Using GPAW 26.7.0 with PBE+D3(BJ), runs at several values of the biaxial strain in the (001) plane are made until the minimum direct gap of Mo4SeS7 (Pm) is within 0.02 eV of 1.11 eV. Runs are available only at the following settings: -4.5, -3, -1.5 and 0 %.

At 0 %, the starting point, the result is 1.31 eV. A first run at the edge of the range gave too high a value. There is nothing further out to try, so the search moves inward to -3 %, which yields 1.10 eV. This result is close enough to the target of 1.11 eV, and the search stops after two runs.